At which strain along [110] under uniaxial stress does the band gap of Ba2SnO4 (I4/mmm) reach 2.789 eV, within 0.005 eV? We answer this with PBEsol calculations in VASP. The choice of settings is limited to -1, 0, +1 and +2 %.

A first run at -1 % returns 2.816 eV. The first result, taken at an end of the range, was too high. This leaves only one direction open. Running with +1 % gives 2.753 eV. Fitting a straight line to the last two results puts the target near -0.1 %. The run at 0 %, the nearest setting, gives 2.786 eV. The deviation from the target of 2.789 eV is within the tolerance, so no further runs are needed.

The following table summarizes every run in the order in which it was performed.

| strain (%) | band gap (eV) |
|---|---|
| -1 | 2.816 |
| 1 | 2.753 |
| 0 | 2.786 |